Which of these 11 crystals of space group P3m1 has a maximum zone-centre phonon frequency without LO shift of 275 cm⁻¹, give or take 30 cm⁻¹? We go through them one by one, computing the maximum zone-centre phonon frequency without LO shift with SevenNet-l3i5 in SevenNet.

Earlier calculations provide the bulk modulus for all of the candidates, collected in this table:

| candidate | bulk modulus (GPa) |
|---|---|
| Al3Ga3SbAs5 | 59 |
| HfTiC2 | 184 |
| TiTa3Al2C2 | 168 |
| Ga3SbAs2 | 52 |
| Mg4SiSnO8 | 101 |
| Zn3TeSeS | 53 |
| Zn4Te3Se | 46 |
| TiAlCo8W2 | 211 |
| Si2SnC3 | 149 |
| TiTaVC3 | 281 |
| Si2Sn3Pb3 | 40 |

We lean on earlier results for crystals of space group P3m1 here, which show that those with a higher bulk modulus mostly also have a higher maximum zone-centre phonon frequency without LO shift.

The first candidate is Si2SnC3, with a maximum zone-centre phonon frequency without LO shift of 911 cm⁻¹. We're above the target, so we pick Si2Sn3Pb3, whose bulk modulus of 40 GPa is lower. That gives 293 cm⁻¹. This is the one we wanted, and the search ends after two runs.